### Worked example: choosing from crystals of four elements by effective hole mass

We are given 11 crystals of four elements and wish to find one whose effective hole mass lies within 0.07 mₑ of 1.21 mₑ. The effective hole mass is computed for a single candidate at a time, with PBEsol in the unnamed code.

The table below gives the minimum direct gap of each candidate, taken from earlier calculations.

```
candidate,minimum direct gap (eV)
AlGaInP3 (P6_3mc),1.010
LaAl2GaO6 (R3),4.018
ZrTiCo2As2 (P-4m2),1.388
Ba8P4H2O (I4/mmm),0.565
HfTi2Pb3O9 (P4/mmm),1.602
Zn3CdSeS3 (P3m1),1.316
LiRePb2O6 (Fm-3m),1.508
MgZnCd2Se4 (Amm2),0.972
Li2NbVO6 (P4/m),0.998
Zr2SiSnO8 (Cmm2),2.799
Lu2ScAlO6 (P-6m2),2.876
```

In earlier results for crystals of four elements, those with a larger minimum direct gap have mostly had a larger effective hole mass, so we choose candidates with this in mind.

The search opens with Zn3CdSeS3, which gives 0.33 mₑ. Since the value is too low, we choose Zr2SiSnO8, with a larger minimum direct gap of 2.799 eV, and obtain 2.06 mₑ. To bring the value down, we move to HfTi2Pb3O9, whose minimum direct gap of 1.602 eV is smaller. Its result is 0.42 mₑ. After three runs, the position is as follows. The search rule and the values already obtained place the wanted minimum direct gap between 1.602 eV and 2.799 eV, yet no remaining candidate lies within those limits. The nearest we came was HfTi2Pb3O9, with 0.42 mₑ.